The aim was to find the strain along [0001] under uniaxial stress at which the volume per atom of NbN (NiAs type) reached 10.904 Å³, within 0.010 Å³. This was determined by calculations with optB88-vdW in CP2K. Only the settings -1, 0, +1 and +2 % were accessible to the calculations.

The search began at 0 %, where the result was 10.778 Å³. The current value was too low, and because stretching a crystal usually gives it more volume, the search turned to the side this implied. At +2 % the result was 10.909 Å³.

As this was within the tolerance, the search stopped at that point. Exactly 10.904 Å³ would be reached, by interpolation between the runs, at about +1.92 %.